Which of 10 crystals of four elements has a longitudinal speed of sound of 4.3 km/s, within 0.2 km/s? We calculate the longitudinal speed of sound with PBEsol in VASP 6.6.1, one candidate at a time.

From earlier calculations, each candidate has the following volume per atom:

| candidate | structure | volume per atom (Å³) |
|---|---|---|
| Al3GaSb3P | Cm | 26.710 |
| Sc2AlGaN4 | Pmmm | 10.200 |
| Ti2Pt2SiGe | P-4m2 | 16.931 |
| Li3NbTeS3 | R3m | 28.497 |
| Al3B2As3P2 | R3m | 18.128 |
| SrAlSiH | P3m1 | 18.423 |
| Cd4TeSeS2 | Pmm2 | 27.805 |
| Cd3TeSeS | Imm2 | 28.943 |
| YScP2O8 | I-4m2 | 11.186 |
| Al7Sb2As2P3 | R3m | 23.506 |

Earlier results for crystals of four elements show that those with a larger volume per atom mostly have a lower longitudinal speed of sound. We use this to guide the choice.

The first candidate is Sc2AlGaN4. It gives 9.3 km/s. Too high. A larger volume per atom should help, so we try Li3NbTeS3 (28.497 Å³) and get 2.8 km/s. Joining the last two results with a straight line, we expect the target near a volume per atom of 24.275 Å³. The nearest candidate left is Al7Sb2As2P3, with 23.506 Å³. It yields 5.9 km/s. The last two results, on a straight line, place the target at a volume per atom near 26.082 Å³. Al3GaSb3P lies closest with 26.710 Å³ and gives 4.9 km/s. Since the value lies above the target, we move to a larger volume per atom and take Cd4TeSeS2, at 27.805 Å³. It yields 3.7 km/s. With a target of 4.3 km/s, the results and the search rule bound the volume per atom below by 26.710 Å³ and above by 27.805 Å³. No untried candidate lies within these bounds, so the search stops after five runs without a result. The closest result is that of Cd4TeSeS2, 3.7 km/s.